The question here is the biaxial strain in the (001) plane at which the isotopically pure lattice thermal conductivity at 300 K of SnO2 (rutile) comes to 38.4 W/(m K), within 0.6 W/(m K). It is answered by calculations with PBEsol in VASP. Calculations can be done at 0, +1.5, +3 and +4.5 % and at no other setting.

A first calculation at +3 % yields 34.2 W/(m K). This is too low, and one run does not show which way to go, so a second run is made at 0 %. It gives 39.8 W/(m K). With the target between the values at 0 % and +3 %, the setting +1.5 % is chosen next. It gives 38.2 W/(m K). This is within the tolerance, and the search ends. By interpolation between the runs, exactly 38.4 W/(m K) corresponds to about +1.31 %.